Goal: a density of 3.8 g/cm³ for GeSiC2 (P-6m2), within 0.1 g/cm³, set by share of Ge replaced by Sn. All runs are r2SCAN+rVV10 calculations in the unnamed plane-wave code. Runs are possible only at 0, 33.3, 66.7 and 100 %.

At 100 %, the result is 4.2 g/cm³. The first run already used a setting at the end of the range, and its value came out too high. That leaves only the settings on one side of it, so the next run uses 33.3 %. It gives 3.7 g/cm³. The target is met within the tolerance, which ends the search.